### Which share of N replaced by O gives CaCd2C3N6 (C2/m) the wanted maximum gap near the Fermi level

PBEsol calculations in Quantum ESPRESSO 7.5 are used to find at which share of N replaced by O the maximum gap near the Fermi level of CaCd2C3N6 (C2/m) equals 1.88 eV, within 0.04 eV. The accessible settings are limited to 0, 5.56, 8.33 and 16.67 %, and no intermediate values can be run.

The search starts at 0 %, which gives 2.61 eV. With the first run at the end of the available range and its result too high, all remaining candidates lie on one side. 8.33 % is tried next and gives 2.21 eV.

Next, a linear estimate through the last two runs gives about 15.2 %, so the run is made at 16.67 %, the nearest available. It gives 1.89 eV. Here the result falls within the tolerance, which concludes the search.